Here is how I searched 14 crystals of space group Cm for a band gap of 2.342 eV, to within 0.090 eV. Each candidate was calculated separately with PBEsol in GPAW 26.7.0.

From earlier calculations, the formation energy of each candidate is already known:

\begin{tabular}{lr}
\hline
candidate & formation energy (eV/atom) \\
\hline
Y3AlSi6N8O6 & -1.976 \\
ZrSnPb2O6 & -2.014 \\
SiGe3Sn2N8 & -0.149 \\
Al3In3As5P & -0.313 \\
Al5InSb4As2 & -0.181 \\
GeSn2Sb & 0.047 \\
Na3Y3Se5S & -1.752 \\
Si10GeC & 0.161 \\
AlGaIn8As10 & -0.228 \\
Si3Ge3PbC & 0.260 \\
Ga6Bi5Sb & 0.004 \\
Ge3Sn2Te3S2 & -0.237 \\
Ta2BiPS4O4 & -1.382 \\
Fe3CoNi3 & 0.006 \\
\hline
\end{tabular}

The choice was guided by earlier results on crystals of space group Cm: those with a higher formation energy mostly have a smaller band gap. The first candidate was Al3In3As5P. Its band gap is 0.720 eV. As the last result was too low, the search moved to a lower formation energy and took Y3AlSi6N8O6 (−1.976 eV/atom), giving 2.368 eV. That makes this the crystal I was after, matching 2.342 eV closely enough.